The question here: at what biaxial strain in the (0001) plane does the volume per atom of MoN (P6_3/mmc) reach 9.820 Å³, within 0.020 Å³? We answer it with PET-OMAD-S calculations in UPET 0.3.1. Keep in mind that the runs are limited to -2.4, -1.6, -0.8 and 0 %.

We start at −0.8 % and get 9.710 Å³.

So far the result is too low. We know that stretching a crystal usually gives it more volume. That points us to 0 %, and this run gives 9.813 Å³.

This is within the tolerance, and no further runs are needed.